The target is a density of 6.872 g/cm³, within 0.200 g/cm³, among 14 crystals that contain oxygen. The density is obtained for one candidate at a time from vdW-DF2 calculations in SIESTA 5.4.2. The known mean atomic masses of the candidates are listed in the table below.

| candidate | structure | mean atomic mass (u) |
|---|---|---|
| KTaO3 | cubic perovskite | 53.6 |
| CaZrO3 | Cm | 35.9 |
| NaCNO | R3m | 16.3 |
| NiO2 | Fd-3m | 30.2 |
| ZnSiO3 | C2/m | 28.3 |
| K2O | antifluorite | 31.4 |
| LiNbO3 | R3c | 29.6 |
| ScB3O6 | C2 | 17.3 |
| BeO | zinc blende | 12.5 |
| Ta2Zn2O7 | C2/m | 55.0 |
| TaNbO5 | Pmc2_1 | 50.6 |
| SnSiO4 | C222_1 | 35.1 |
| Al2O3 | C2/m | 20.4 |
| Ta2O5 | Pmmn | 63.1 |

In earlier results for crystals that contain oxygen, the mean atomic mass and the density mostly rise together: a higher mean atomic mass goes with a higher density. This is used to select candidates.

1. For Al2O3, the first candidate, the calculated density is 3.340 g/cm³.
2. With the value too low, TaNbO5 is chosen next for its higher mean atomic mass of 50.6 u. Its result is 4.771 g/cm³.
3. Since the value is too low, a candidate with a higher mean atomic mass follows, namely Ta2O5 with 63.1 u. The calculation gives 7.160 g/cm³.
4. Since the value is too high, a candidate with a lower mean atomic mass follows, namely Ta2Zn2O7 with 55.0 u. The calculation gives 6.360 g/cm³.

The search ends here without a match. Taken together with the guiding rule, the results so far place the mean atomic mass of the wanted crystal between 55.0 u and 63.1 u, yet none of the untried candidates falls in this interval. The closest result, obtained after four runs, was that of Ta2O5, at 7.160 g/cm³.